A search among crystals of space group P4/mmm for a chosen maximum zone-centre phonon frequency without LO shift

The question was which of 12 crystals of space group P4/mmm had a maximum zone-centre phonon frequency without LO shift of 414.41 cm⁻¹, within 10.00 cm⁻¹. The maximum zone-centre phonon frequency without LO shift was calculated for one candidate at a time with PBEsol in VASP 6.6.1. The table below gives the mean atomic mass of every candidate, which was known beforehand.

| candidate | mean atomic mass (u) |
|---|---|
| InPt5P | 160.2 |
| BaPd2Bi2 | 153.6 |
| TaAu | 189.0 |
| CoIrSi4 | 60.6 |
| AlCu2Mo3 | 73.7 |
| AlRh2W | 104.2 |
| Hg2SeS | 128.1 |
| Al2PN | 24.7 |
| FeCoO2 | 36.7 |
| HgSnS2 | 95.9 |
| ZnCd2Pt | 121.3 |
| TaMo2 | 124.3 |

Among crystals of space group P4/mmm, earlier results had shown that a higher mean atomic mass was mostly accompanied by a lower maximum zone-centre phonon frequency without LO shift. I used this to choose the next candidate.

The first candidate was HgSnS2, whose maximum zone-centre phonon frequency without LO shift came out as 207.18 cm⁻¹.

Since the result was too low, the next candidate was chosen with a lower mean atomic mass. This was Al2PN (24.7 u), which gave 545.56 cm⁻¹.

A linear estimate from the last two results put the target near a mean atomic mass of 52.3 u. The closest remaining candidate was CoIrSi4 (60.6 u), which gave 412.05 cm⁻¹.

This crystal met the target within the tolerance, which concluded the search after three runs.